Question: at what share of Zr replaced by Sc is the lattice parameter a of ZrHfSiGe (Pmn2_1) equal to 3.838 Å, within 0.002 Å? Method: SevenNet-l3i5 calculations with SevenNet 0.13.0. Keep in mind that runs can be done at 0, 25, 50, 75 and 100 % and nowhere in between.

We start at 75 % and get 3.835 Å. The result lies below the target. A second run at 25 % shows which way to go: it gives 3.852 Å. The target lies between the results at 25 % and 75 %, so we try 50 %, which lies between them. It gives 3.839 Å. This is within the tolerance, so the search stops here. Between the runs, exactly 3.838 Å would lie at about 56.2 %, by interpolation.